**Effect of strain along [1-100] under uniaxial stress on the density of Ti (P6/mmm)**

The aim is to find the strain along [1-100] under uniaxial stress at which the density of Ti (P6/mmm) reaches 4.640 g/cm³, within 0.006 g/cm³. This is determined by calculations with HSE06 in the unnamed code. No settings other than -2.4, -1.2, 0, +1.2 and +2.4 % are accessible to calculation.

The search begins at 0 %, where the result is 4.697 g/cm³. At this stage the result was too high. It is known that stretching a crystal usually lowers its density. Accordingly, the search moved to +1.2 %, where the calculated value was 4.668 g/cm³. Drawing a straight line through the two latest results gives about +2.4 % for the target. The run is made at +2.4 %, the nearest available setting, and yields 4.636 g/cm³. This satisfies the tolerance. In total the search comprised three runs.